This search goes through 8 crystals that contain zirconium to find one with an effective electron mass of 0.37 mₑ, within 0.01 mₑ. The effective electron mass is calculated for one candidate at a time, using PBE in ABINIT 10.8.3. All geometries were relaxed with PBEsol beforehand. We start from the minimum direct gap of the candidates, which earlier calculations have already provided.

| candidate | structure | minimum direct gap (eV) |
|---|---|---|
| BaZr2PbO6 | Amm2 | 3.8 |
| ZrGeO4 | Cmmm | 1.4 |
| ZrHfPb2O6 | P4mm | 2.5 |
| KNaZrN2 | P-4m2 | 1.8 |
| ZrGe2N4 | R3m | 1.0 |
| MgZrB2O6 | R-3 | 4.4 |
| ZrSiC2 | R3m | 1.0 |
| CaZrO3 | P4mm | 3.8 |

The choice is guided by a trend seen in earlier results for crystals that contain zirconium: the ones with a larger minimum direct gap mostly have a larger effective electron mass.

Starting with MgZrB2O6, we get 2.40 mₑ. That is too high. The next candidate, ZrGe2N4, has a smaller minimum direct gap (1.0 eV) and gives 0.16 mₑ. From the last two results, a straight line suggests a minimum direct gap of about 1.3 eV. Among the remaining crystals, ZrGeO4 with 1.4 eV is closest. It gives 0.38 mₑ. This is close enough to the target of 0.37 mₑ, so the search ends with this crystal after three runs.